## Finding the biaxial strain in the (0001) plane that gives BeO (wurtzite) the wanted band gap

The task here is to find the biaxial strain in the (0001) plane at which BeO (wurtzite) has a band gap of 7.61 eV, allowing 0.02 eV either way. The calculations use PBEsol in Quantum ESPRESSO 7.5. For this question, I am limited to -1, -0.5, 0, +0.5 and +1 %.

At 0 % the calculation gives 7.52 eV.

This falls short of the target. To learn which way the value moves, I need a second run, and at +0.5 % I get 7.42 eV.

A straight line through the last two runs reaches the target at about −0.45 %. The nearest setting available is −0.5 %, which gives 7.62 eV.

At −0.5 % the value is 7.62 eV, which meets the target of 7.61 eV. This took three runs.